### Density of states near the Fermi level across crystals of two elements: search for a target value

Which of 9 crystals of two elements has a density of states near the Fermi level of 0.43 states/eV per atom, within 0.01 states/eV per atom? We calculate the density of states near the Fermi level for one candidate at a time with LDA in Quantum ESPRESSO. Before these calculations, we relax all crystal structures with PBE+D3(BJ).

We already know the mean atomic mass of each candidate. The values follow.

| candidate | mean atomic mass (u) |
|---|---|
| NbS2 (R-3m) | 52 |
| VS2 (CdI2 type) | 38 |
| AlSb (R-3m) | 74 |
| HfTe2 (CdI2 type) | 145 |
| FeSe2 (CdI2 type) | 71 |
| AgF2 (rutile) | 49 |
| PtTe (R-3m) | 161 |
| Au4C3 (R-3m) | 118 |
| ZrTe2 (CdI2 type) | 115 |

For crystals of two elements, earlier results indicate that the mean atomic mass and the density of states near the Fermi level mostly move in opposite directions. The search therefore picks candidates by their mean atomic mass.

For the first candidate, VS2, the calculation yields a density of states near the Fermi level of 0.68 states/eV per atom. Since the value is too high, the next choice is AlSb, with a higher mean atomic mass of 74 u. The calculation returns 0.43 states/eV per atom. This meets the target of 0.43 states/eV per atom, and the search stops after two runs.